**Selection of a crystal from crystals that contain indium by its formation energy**

The aim is to find which of 13 crystals that contain indium has a formation energy of -0.271 eV/atom within 0.040 eV/atom. Calculations with SevenNet-0 in SevenNet 0.13.0 treat the candidates one after the other.

The table below gives the volume per atom of every candidate from earlier calculations.

| candidate | structure | volume per atom (Å³) |
|---|---|---|
| MgInBi | P4/nmm | 29.7 |
| Ba3In2O5F2 | I4/mmm | 17.5 |
| Ga3InP4 | R3m | 22.2 |
| ScInN2 | R-3m | 12.3 |
| BeIn2P2S | P-6m2 | 23.1 |
| GaIn2As3 | Cc | 27.6 |
| LaNbInC | P6_3mc | 19.7 |
| In7Ag4Sb | R3m | 25.7 |
| Al3Ga4InN8 | Cm | 11.8 |
| La3ScIn4 | I4mm | 29.2 |
| GaIn3N4 | Cm | 15.0 |
| Y3Al2InN6 | P3m1 | 15.7 |
| Sc2InBN4 | P4/mmm | 11.3 |

The choice follows a trend from earlier results: among crystals that contain indium, a larger volume per atom mostly comes with a higher formation energy.

The search begins with MgInBi, which yields -0.099 eV/atom. To bring the value down, we move to GaIn2As3, which has a smaller volume per atom (27.6 Å³). Its result is -0.261 eV/atom. This crystal fulfils the criterion, which concludes the search.